Which of 13 crystals that contain platinum has a mean nearest-neighbour distance of 2.734 Å, within 0.020 Å? The mean nearest-neighbour distance is calculated with PET-OMat-S in UPET, one candidate at a time. Already known for all candidates is the mean atomic mass, listed below.

```
candidate,structure,mean atomic mass (u)
MnCoPt2,P3m1,126.01
NiPt3Si4,Cmc2_1,94.53
CoNi4Cu2Pt,P3m1,76.98
Fe3PdPt3,R3,122.74
GaPt9Sn2,P-3m1,171.91
SmPtSi3,I4mm,85.94
Al6CuPt3Rh2,Cmmm,84.71
Ta6AlPt,P-4m2,163.47
NiPt,WC type,126.89
PtIrW2,Pmm2,188.75
Mn4Pt5,I4/mmm,132.79
FePtSiGe,P2_1,87.91
Pt4Ru,Immm,176.28
```

The choice is guided by a trend seen earlier for crystals that contain platinum: those with a higher mean atomic mass tend to have a larger mean nearest-neighbour distance.

Candidate one is Al6CuPt3Rh2, and it gives 2.638 Å.

That is too low, so a crystal with a higher mean atomic mass is next: Fe3PdPt3, whose mean atomic mass is 122.74 u. It gives 2.663 Å.

Since the value falls short, we turn to NiPt, with a higher mean atomic mass of 126.89 u. The result is 2.641 Å.

The value for NiPt drifted away from the target despite its mean atomic mass. So mean atomic mass is not all that matters, and the search carries on. Since the value falls short, we turn to Ta6AlPt, with a higher mean atomic mass of 163.47 u. The result is 2.664 Å.

Below target. Next is PtIrW2, chosen for its higher mean atomic mass (188.75 u), and it gives 2.755 Å.

By a straight line through the two latest points, the target corresponds to a mean atomic mass of about 182.92 u. We pick Pt4Ru, at 176.28 u, and get 2.734 Å.

This crystal fits the target, and the search ends here.